For ZrTi3O8 (P2/m), the biaxial strain in the (010) plane was sought at which the minimum direct gap equalled 2.050 eV to within 0.004 eV. All runs used PBEsol in Quantum ESPRESSO. The available runs covered -3, -2, -1 and 0 %, and nothing in between or beyond.

The first run, at -3 %, gave 2.123 eV.

The search started from an end setting, where the value was found to be too high. This left settings on one side only. -1 % followed and yielded 2.052 eV.

This was within the tolerance, and the search ended after two runs.